## Which biaxial strain in the (0001) plane gives MgZnO2 (R-3m) the band gap we want?

At which biaxial strain in the (0001) plane does the band gap of MgZnO2 (R-3m) reach 2.343 eV, within 0.010 eV? I answer this with PBE+D3 calculations in CP2K 2026.2. You can choose among 0, +0.8, +1.6 and +2.4 %, since these are the settings at which runs can be done.

Starting at 0 %, I obtain 2.394 eV.

My first run already used a setting at one end of the range, and its value came out too high. That leaves only settings on one side, so I try +1.6 % next. It gives 2.258 eV.

By a straight line through the two most recent points, the target lies at about +0.60 %. At +0.8 %, the closest setting I can use, I get 2.337 eV.

At +0.8 % I get 2.337 eV, which meets the target of 2.343 eV. The search took three runs.